Using PBE+D3(BJ) in Quantum ESPRESSO, I calculate the electron affinity of 11 sheets that contain iodine one by one until one comes to 2.909 eV, within 0.070 eV.

For each candidate, the band gap is known from earlier work, and I collect the values in the following table.

| candidate | form | band gap (eV) |
|---|---|---|
| BiSbS2I2 | 2 layers | 1.6 |
| AgI | 2 layers | 1.6 |
| CaCdI4 | 4 layers | 2.3 |
| CuI | parallel, I over I | 1.8 |
| AuI | 3 layers | 1.4 |
| Cd2AsI | single layer | 0.3 |
| Sb2S2IBr | single layer | 1.8 |
| PbI2 | 3 layers | 2.3 |
| CdGeI6 | single layer | 0.4 |
| MgI2 | parallel, I over Mg | 3.4 |
| Li4I2O | 3 layers | 4.3 |

Among sheets that contain iodine, earlier results show that a larger band gap mostly comes with a smaller electron affinity. So I use the band gap to decide which candidate to try.

For Sb2S2IBr, the first candidate, I get an electron affinity of 3.840 eV. Too high. The next candidate should have a larger band gap, so I pick MgI2 (3.4 eV), which gives 2.873 eV. It matches the target of 2.909 eV within the tolerance, so this is the crystal I was looking for.